Candidate by candidate, PBE+D3(BJ) calculations in the unnamed code test 8 crystals of space group P2 for a formation energy within 0.02 eV/atom of -3.66 eV/atom. The table below shows the mean nearest-neighbour distance of every candidate, taken from earlier calculations.

```
candidate  mean nearest-neighbour distance (Å)
ScTaCl8                                  2.341
ZrHfBr8                                  2.546
ScNbCl8                                  2.346
ZrHfI8                                   2.772
HfTiCl8                                  2.320
ScVCl8                                   2.282
ZrHfF8                                   2.123
ZrHfCl8                                  2.389
```

Earlier results for crystals of space group P2 show that those with a larger mean nearest-neighbour distance mostly have a higher formation energy as well. This trend guides the choice of candidates.

For ScVCl8, the first candidate, the calculation returns -1.51 eV/atom. Since the value lies above the target, we choose ZrHfF8 for its smaller mean nearest-neighbour distance, 2.123 Å. Its result is -3.65 eV/atom. This is the crystal the search is after, found after two runs.